The aim is to identify which of 13 crystals that contain tungsten has a formation energy of −0.86 eV/atom within 0.08 eV/atom. Candidates are calculated one after another with revPBE in SIESTA.

Values of mean nearest-neighbour distance from earlier calculations are given for each candidate in the following table.

| candidate | structure | mean nearest-neighbour distance (Å) |
|---|---|---|
| WP | WC type | 2.4785 |
| Li2WGeO6 | P4/m | 2.0038 |
| VWC2 | P-3m1 | 2.1610 |
| WO3 | ReO3 type | 1.9194 |
| Ti2W3 | I4/mmm | 2.7490 |
| Ta2WN3 | P-62m | 2.0746 |
| Ta3W2C5 | Immm | 2.2163 |
| WMoO6 | Fm-3m | 1.9177 |
| Nb2W3 | I4/mmm | 2.7942 |
| NbRe2WP4 | Pmm2 | 2.4732 |
| VWO5 | I4mm | 1.8397 |
| NbWMo2 | P2/m | 2.7716 |
| NbWO4 | Cmmm | 2.0150 |

For crystals that contain tungsten, it is known from earlier results that a larger mean nearest-neighbour distance is mostly accompanied by a higher formation energy. This trend is used to select the next candidate. The calculation of NbRe2WP4 is carried out first and gives −0.40 eV/atom. A smaller mean nearest-neighbour distance is sought in the next candidate because the last result lies above the target. This leads to Ta3W2C5, with 2.2163 Å, which gives −0.32 eV/atom. The calculation of Ta3W2C5 does not follow the rule of thumb, as the result moved away from the target. Other factors besides the mean nearest-neighbour distance are thus involved, and the search continues. A smaller mean nearest-neighbour distance is sought in the next candidate because the last result lies above the target. This leads to NbWO4, with 2.0150 Å, which gives −2.13 eV/atom. From the last two results, a linear estimate points to a mean nearest-neighbour distance of roughly 2.1562 Å. Among those left, VWC2 is closest with 2.1610 Å. It returns −0.12 eV/atom. Drawing a straight line through the last two points, the target should sit near a mean nearest-neighbour distance of 2.1072 Å. Ta2WN3 is nearest among those left, with 2.0746 Å, and comes out at −0.91 eV/atom. With this result inside the tolerance, the crystal is identified as the one sought, after five runs.